Target: a mean nearest-neighbour distance of 1.9055 Å for TiO2 (I4_1/amd), within 0.0010 Å. Setting: pressure. Method: Buckingham in LAMMPS. Calculations are available only at 0, 2.5, 5 and 7.5 GPa.

At 0 GPa, the result is 1.9275 Å. So far the value is too high. The next setting is 5 GPa, chosen because pressure usually brings the atoms closer together. It gives 1.9124 Å. The last two runs suggest, by a straight line, about 7.3 GPa. The closest setting we can use is 7.5 GPa. It yields 1.9057 Å. This is within the tolerance of the target, so the search stops.